This section searches 9 crystals of space group Fmmm for a transverse speed of sound of 2.28 km/s, with a tolerance of 0.06 km/s. We compute the transverse speed of sound of one candidate after another with SevenNet-0 in SevenNet 0.13.0.

Previous calculations provide the volume per atom of all candidates, and the following table summarizes them.

```json
[
  {"candidate": "NbMo2", "volume per atom (Å³)": 16.701},
  {"candidate": "HfTi3Mn4", "volume per atom (Å³)": 14.121},
  {"candidate": "Fe4Ni", "volume per atom (Å³)": 11.375},
  {"candidate": "Li2CuAuO2", "volume per atom (Å³)": 12.534},
  {"candidate": "Ti3Mn4Mo", "volume per atom (Å³)": 13.284},
  {"candidate": "Rb2Cu3S4", "volume per atom (Å³)": 24.040},
  {"candidate": "Ti3NbMn4", "volume per atom (Å³)": 13.647},
  {"candidate": "Li2AgAuO2", "volume per atom (Å³)": 13.837},
  {"candidate": "Cs2NiPd2Se4", "volume per atom (Å³)": 29.532}
]
```

The choice of the next candidate follows a trend seen in earlier results for crystals of space group Fmmm: a larger volume per atom mostly comes with a lower transverse speed of sound.

We begin with NbMo2, which gives 1.82 km/s.

Too low a value calls for a smaller volume per atom. With 12.534 Å³, Li2CuAuO2 fits, and its calculation yields 2.02 km/s.

Since the result falls short of the target, the next candidate has a smaller volume per atom. We take Fe4Ni (11.375 Å³) and find 2.50 km/s.

This search does not reach its target of 2.28 km/s. After three runs, the results and the guiding rule confine the volume per atom of the wanted crystal to values between 11.375 Å³ and 12.534 Å³, a range that no untried candidate occupies. The value nearest to it is 2.50 km/s, obtained for Fe4Ni.